Goal: a density of 5.77 g/cm³ for Al2GaInO6 (R3), within 0.01 g/cm³, by varying the pressure. All runs use WC in SIESTA. Runs are possible only at 0, 2.5, 5 and 7.5 GPa.

At 0 GPa, the first calculation gives 5.57 g/cm³. So far the value is too low. Given that pressure raises the density, 5 GPa is run next and produces 5.71 g/cm³. A straight line through the last two runs reaches the target at about 7.1 GPa. The nearest available setting, 7.5 GPa, gives 5.77 g/cm³. This is within the tolerance, so the search ends.